Calculations with PBE0 in the unnamed plane-wave code are made one candidate at a time to find which of 8 crystals that contain gallium has a band gap of 2.6 eV, within 0.2 eV. Prior to these calculations, the structures were relaxed with PBEsol.

The table below gives the known mean atomic mass of each candidate.

| candidate | structure | mean atomic mass (u) |
|---|---|---|
| GaIn3N4 | R3m | 58.8 |
| AlGaInP3 | Imm2 | 50.7 |
| AlGaInP3 | C222_1 | 50.7 |
| LaAl2GaO6 | R3 | 35.9 |
| Al5GaAs6 | Pmm2 | 54.5 |
| LaSc2GaO6 | R3 | 39.5 |
| Al5GaP6 | Pmm2 | 32.5 |
| Al5GaSb6 | Pmm2 | 77.9 |

In earlier results for crystals that contain gallium, the band gap is mostly smaller when the mean atomic mass is higher. This relation is used to select the next candidate. First, AlGaInP3 (C222_1) is calculated. Its band gap is 2.9 eV. Since the value exceeds the target, a crystal with a higher mean atomic mass is chosen next. This is Al5GaAs6, at 54.5 u, which gives 2.7 eV. This lies inside the tolerance, which identifies this crystal as the one sought.